Which share of Cd replaced by Mg gives CdO (rock salt) the volume per atom we want

At what share of Cd replaced by Mg does the volume per atom of CdO (rock salt) come to 9.6 Å³ (within 0.2 Å³)? To find out, we ran PBE+D3(BJ) calculations in SIESTA. Only a fixed set of settings is available for runs, namely 0, 25, 50, 75 and 100 %.

Starting at 25 %, we get 12.6 Å³. That is too high, and from one run we cannot tell which way to go, so the second run is at 75 %. It gives 10.8 Å³. The step helped but did not get us there, so we push on to 100 %, which gives 9.5 Å³. The target of 9.6 Å³ is met within the tolerance, and the search ends here.